## Selection of crystals of space group Fm-3m that contain oxygen with a given longitudinal speed of sound

This section looks for a longitudinal speed of sound of 5.626 km/s, to within 0.070 km/s, among 13 crystals of space group Fm-3m that contain oxygen. The longitudinal speed of sound of each candidate is computed separately with PET-OMAD-S in UPET.

For each candidate, the mean nearest-neighbour distance from earlier calculations is given in the table.

| candidate | mean nearest-neighbour distance (Å) |
|---|---|
| RbW2O6 | 2.03 |
| K2TaSbO6 | 2.15 |
| Ba2TiSnO6 | 2.16 |
| Ba2NbAlO6 | 2.14 |
| WMoO6 | 1.90 |
| RbKW2O6 | 2.13 |
| LiW2O6 | 2.00 |
| Sr6HfO8 | 2.33 |
| Rb2TaNbO6 | 2.18 |
| Ba2YNbO6 | 2.21 |
| ZnWPb2O6 | 2.12 |
| Rb2NbSbO6 | 2.17 |
| Sr6TiO8 | 2.27 |

For crystals of space group Fm-3m that contain oxygen, earlier results indicate that the longitudinal speed of sound is mostly lower where the mean nearest-neighbour distance is larger. The choice of candidates follows this.

A first calculation for WMoO6 gives 8.195 km/s. The result exceeds the target. The next candidate therefore has a larger mean nearest-neighbour distance: Rb2TaNbO6 (2.18 Å), which gives 7.081 km/s. This lies above the target. With its larger mean nearest-neighbour distance of 2.33 Å, Sr6HfO8 is calculated next and gives 5.643 km/s. With a result inside the tolerance, this is the crystal sought, found after three runs.